**What share of Mn replaced by Ti gives MnB2 (P6/mmm) the lattice parameter c we are after**

You wanted to know what share of Mn replaced by Ti brings the lattice parameter c of MnB2 (P6/mmm) to 3.04 Å, give or take 0.02 Å. I ran MACE-MPA-0 calculations in MACE to find out. The set-up only allows runs at 0, 33.3, 66.7 and 100 %, so I can't check any intermediate values.

Starting at 66.7 %, I obtained 3.16 Å. Since the result is above the target and one run says nothing about the direction, I ran a second calculation at 0 %, which came to 2.82 Å. A linear estimate from the last two points puts the target at roughly 43 %, so the next run was at 33.3 %, the closest available setting, giving 3.04 Å. That falls within the tolerance, so no further runs were needed.

All the runs are set out below in chronological order.

| share replaced (%) | c (Å) |
|---|---|
| 66.7 | 3.16 |
| 0 | 2.82 |
| 33.3 | 3.04 |